### The Fermi velocity of LaS (rock salt) as a function of pressure: search for the target value

At which pressure does the Fermi velocity of LaS (rock salt) come to 7.409 ×10⁵ m/s, within 0.020 ×10⁵ m/s? This is answered by r2SCAN calculations carried out in GPAW. Results can be obtained at 0, 2, 4 and 6 GPa and at no intermediate or additional settings.

At 0 GPa, a value of 7.250 ×10⁵ m/s is obtained. A result below the target was obtained at the very first setting, which lay at one end of the range. Only one direction was therefore left open, and 4 GPa was run next, giving 7.571 ×10⁵ m/s.

A straight line through the last two runs reaches the target at about 2.0 GPa. The nearest available setting is 2 GPa, which gives 7.418 ×10⁵ m/s. The target is met at 2 GPa with 7.418 ×10⁵ m/s. In all, three runs were made.